### Which biaxial strain in the (0001) plane gives Ga4In4Se7S (P3m1) the effective hole mass we want?

For Ga4In4Se7S (P3m1), the aim is an effective hole mass of 0.415 mₑ, within 0.008 mₑ. The question is what biaxial strain in the (0001) plane gets there, and r2SCAN+D3(BJ) calculations in GPAW 26.7.0 answer it. Not every setting is open to calculation. Runs can be carried out at -0.75, 0, +0.75 and +1.5 % only.

Starting at -0.75 %, the calculation gives 0.462 mₑ.

With the first run at a limit of the range and its value too high, the remaining candidates all lie on one side. Trying +0.75 % next gives 0.391 mₑ.

Going by a straight line through the last two runs, the target should be near +0.24 %. The nearest setting, 0 %, produces 0.430 mₑ.

Here the search comes up empty. Results for the neighbouring settings 0 % and +0.75 % enclose the target of 0.415 mₑ, but both miss the tolerance. Closest is 0 %, at 0.430 mₑ, and a straight line between the two results meets the target near +0.29 %.

For reference, the following table collects each run from the account above, in the order it was done.

| strain (%) | hole mass (mₑ) |
|---|---|
| -0.75 | 0.462 |
| 0.75 | 0.391 |
| 0 | 0.430 |